Among 14 crystals that contain yttrium, one with a shear modulus of 98.6 GPa, within 4.0 GPa, is wanted. Calculations with PET-OMat-S in UPET treat one candidate at a time.

For each candidate, the formation energy is already known from previous calculations. The table below shows these values.

\begin{tabular}{lrr}
\hline
candidate & structure & formation energy (eV/atom) \\
\hline
YScPb & I4/mmm & -0.48 \\
CeY & R-3m & 0.09 \\
LaYAl4Rh6 & P6/mmm & -0.89 \\
Y4InN5 & R-3m & -1.39 \\
YCoIrSi2 & I-4m2 & -0.96 \\
YAlN2 & R-3m & -1.30 \\
Y2Sc2InN5 & R-3m & -1.41 \\
YSc2N3 & Pmmm & -1.85 \\
LaYCo4Au4As4 & Pm & -0.33 \\
LiYTa & P6\_3/mmc & 0.45 \\
Y2ScN3 & Immm & -1.80 \\
YSn2Pb & P4/mmm & -0.39 \\
TbYZr2Cu4Ru4 & P3m1 & -0.25 \\
YSc3In2N6 & Pmm2 & -1.15 \\
\hline
\end{tabular}

Among crystals that contain yttrium, a higher formation energy has in earlier results mostly gone together with a lower shear modulus. The search draws on this tendency.

We begin with LaYCo4Au4As4, which gives 24.2 GPa.

The value lies below the target. A lower formation energy is called for, and Y2Sc2InN5, at -1.41 eV/atom, gives 108.6 GPa.

A linear estimate gives a formation energy of about -1.28 eV/atom for the target. Of the candidates left, YAlN2 lies closest, at -1.30 eV/atom. It gives 80.3 GPa.

This is too low, so a crystal with a lower formation energy comes next. It is Y4InN5, with a formation energy of -1.39 eV/atom, and it gives 96.8 GPa.

The target is reached with Y4InN5, which gives 96.8 GPa.